For YSc5N6 (P2/m), the share of Sc replaced by Al is varied until the band gap comes to 1.17 eV within 0.09 eV, with each run calculated by PBEsol in VASP 6.6.1. We can run the calculations at 0, 60, 80 and 100 %, and at no other settings.

The first run, at 100 %, gives 1.83 eV. Starting from an end setting gave a result that is too high. The search therefore proceeds in the one direction left open, to 60 %, where the result is 0.65 eV. Following a linear estimate from the last two results, the target lies near 78 %, so the next run is at 80 %. It gives 1.19 eV. Being within the tolerance, this result concludes the search.